To find which of 11 crystals that contain antimony has a bulk modulus of 33.87 GPa within 2.00 GPa, I calculated the candidates one by one with MACE-MPA-0 in MACE.

Each candidate's mean nearest-neighbour distance was already available from earlier calculations. I list them here.

<table>
<tr><th>candidate</th><th>mean nearest-neighbour distance (Å)</th></tr>
<tr><td>Li4VSbO6 (C2)</td><td>2.06</td></tr>
<tr><td>Al2In4B2SbAs7 (Amm2)</td><td>2.38</td></tr>
<tr><td>Na4Bi3SbSe8 (R-3m)</td><td>2.97</td></tr>
<tr><td>Ga5SbP4 (Imm2)</td><td>2.41</td></tr>
<tr><td>ScSbO3 (R3m)</td><td>2.05</td></tr>
<tr><td>CsNa2Sb (Heusler)</td><td>3.50</td></tr>
<tr><td>BaSrSb4O12 (P2/m)</td><td>2.09</td></tr>
<tr><td>AlIn3SbAs2P (Pm)</td><td>2.56</td></tr>
<tr><td>AlIn2AuSb4 (P-4m2)</td><td>2.73</td></tr>
<tr><td>BiSbS2O2 (Cmmm)</td><td>2.33</td></tr>
<tr><td>GaSb (wurtzite)</td><td>2.68</td></tr>
</table>

I picked the next candidate using a trend seen in earlier results for crystals that contain antimony, where those with a larger mean nearest-neighbour distance mostly have a lower bulk modulus.

The first candidate is Al2In4B2SbAs7, whose bulk modulus comes out as 60.32 GPa. To bring the result down, I turned to Na4Bi3SbSe8, which has a larger mean nearest-neighbour distance of 2.97 Å. Its result is 34.28 GPa. The search therefore ends here, with this crystal as the one sought.